## Finding a crystal with a set mean nearest-neighbour distance among crystals of space group P-4m2

The task is to find, among 12 crystals of space group P-4m2, one whose mean nearest-neighbour distance is 1.42 Å, within 0.03 Å. Candidates are calculated one after another with MACE-MPA-0 in MACE 0.3.16.

Here are the candidates with their known mean atomic masses:

| candidate | mean atomic mass (u) |
|---|---|
| CuAgH2O2 | 34.24 |
| Zr2HfTiO8 | 44.73 |
| Mg2Co3Pd3C2 | 56.87 |
| SiGe2Sn | 73.01 |
| BaSrBi3Sb3 | 152.15 |
| GaAlAs2 | 61.64 |
| Cu2Ag3Au3 | 130.20 |
| YNbO4 | 40.97 |
| Mg2SeS | 39.91 |
| TlCuS2 | 83.01 |
| Zr3GeO8 | 39.52 |
| LuNbO4 | 55.31 |

We choose candidates with one rule in mind: in earlier results for crystals of space group P-4m2, those with a higher mean atomic mass mostly had a larger mean nearest-neighbour distance.

Candidate one: TlCuS2. Result: 2.40 Å.

The value is above the target. A lower mean atomic mass is therefore sought, and CuAgH2O2 (34.24 u) is calculated next, giving 1.43 Å.

This is the crystal we were looking for, so the search ends here.